# CoSi2 (fluorite): setting the mean nearest-neighbour distance by way of the biaxial strain in the (001) plane

Using PBEsol in Quantum ESPRESSO 7.5, we look for the biaxial strain in the (001) plane that brings the mean nearest-neighbour distance of CoSi2 (fluorite) to 2.293 Å, within 0.001 Å. Keep in mind, though, that runs are possible at -1.5, -0.75, 0, +0.75 and +1.5 % and nowhere in between.

First we try 0 %. That gives 2.300 Å. The value so far is too high, and since stretching a crystal usually moves its atoms apart, the next setting to try is -1.5 %, which gives 2.293 Å. That is close enough, and with two runs made the search is finished.